This section finds the biaxial strain in the (001) plane at which Li2O (antifluorite) has a mean nearest-neighbour distance of 1.9830 Å, within 0.0020 Å. The runs use PET-OMAD-S in UPET. The calculations cover only the settings -3, -2, -1 and 0 %.

The search starts at -1 %. This gives 1.9710 Å.

So far the value is too low. It is known that stretching a crystal usually moves its atoms apart. The search therefore moves to 0 %, which gives 1.9829 Å. That is within the tolerance, so no further run is needed.